This search aims to find the share of Al replaced by Ga at which LiAlO2 (R-3m) attains a mean nearest-neighbour distance of 2.0608 Å, to within 0.0040 Å, using SevenNet-0 calculations in SevenNet 0.13.0. Because the runs could be performed only at 0, 33.3, 66.7 and 100 %, the search for the wanted value is restricted to these settings.

At 0 %, the initial run gives 1.9803 Å. With the first run at a limit of the range and its value too low, the search could move in one direction only. It turned next to 66.7 %, and the result was 2.0037 Å.

Continuing in the same direction, a run at 100 % gives 2.0621 Å, since the last step had not gone far enough. This meets the target of 2.0608 Å within the tolerance, and the search stops. Interpolated between the calculated settings, the point giving exactly 2.0608 Å lies at about 99.3 %.

Each run described in this section appears in the table below, arranged in the order in which it was made.

| share replaced (%) | mean nearest-neighbour distance (Å) |
|---|---|
| 0 | 1.9803 |
| 66.7 | 2.0037 |
| 100 | 2.0621 |